Looking through crystals of space group Fd-3m for the right formation energy

The task here is to pick out, from 14 crystals of space group Fd-3m, one with a formation energy of -0.762 eV/atom to within 0.100 eV/atom. The formation energy is calculated one crystal after another, using MACE-MPA-0 in MACE. The table lists the mean nearest-neighbour distance of each candidate, known from previous calculations.

```
candidate  mean nearest-neighbour distance (Å)
Si3As4                                   2.462
HfNbC2                                   2.276
Y2Ti2O7                                  2.038
CsSe2O6                                  2.032
Ta2Sn2O7                                 2.096
Y2Ge2O7                                  2.002
In2CO                                    2.378
Sn2As2O7                                 2.114
SnS2                                     2.594
CsRe2O6                                  2.079
CsAlS2                                   2.728
CoRh                                     2.640
Ta2Cd2O7                                 2.067
Nb2Cd2O7                                 2.078
```

The choice leans on earlier results for crystals of space group Fd-3m, where a larger mean nearest-neighbour distance has mostly meant a higher formation energy. First candidate: Y2Ti2O7. Its formation energy comes out at -3.482 eV/atom. That's too low, so next is a crystal with a larger mean nearest-neighbour distance: CoRh, at 2.640 Å. It gives 0.076 eV/atom. A straight line through the last two results puts the target at a mean nearest-neighbour distance of about 2.498 Å. Among the remaining candidates, Si3As4 comes nearest, at 2.462 Å. It gives 0.112 eV/atom. With Si3As4, the result moved off target despite its mean nearest-neighbour distance. The search goes on. Next comes In2CO, chosen for its smaller mean nearest-neighbour distance of 2.378 Å because the last result was too high, and it yields 0.021 eV/atom. The result is above the target, so the next candidate should have a smaller mean nearest-neighbour distance. HfNbC2 has 2.276 Å and comes out at -0.814 eV/atom. This result fits, so this crystal is the answer and the search ends.